At what pressure does the volume per atom of Ca2OF2 (Cmmm) reach 14.392 Å³, to within 0.050 Å³? Calculations with PBE+D3 in CP2K 2026.2 answer the question. The calculations can only be run at a fixed set of settings, however: 0, 1.5, 3 and 4.5 GPa.

The first run, at 0 GPa, gives 14.785 Å³. Because pressure lowers the volume per atom, a value that is too high points towards 1.5 GPa. Running that setting yields 14.389 Å³. That lies within the tolerance, and no further runs are needed.